**Mean nearest-neighbour distance of HfN (rock salt) as a function of biaxial strain in the (111) plane**

Search over biaxial strain in the (111) plane for HfN (rock salt). Target mean nearest-neighbour distance: 2.2868 Å ± 0.0020 Å. Method PET-OMat-S, program UPET 0.3.1. Only 0, +1.2, +2.4 and +3.6 % are open for calculation.

At 0 % the result is 2.2670 Å.

Current result: too low. Because stretching a crystal usually moves its atoms apart, +2.4 % is the setting to try next. The run gives 2.2877 Å.

That meets the target of 2.2868 Å within tolerance. Search closed after two runs.

Interpolated setting for exactly 2.2868 Å: about +2.30 %.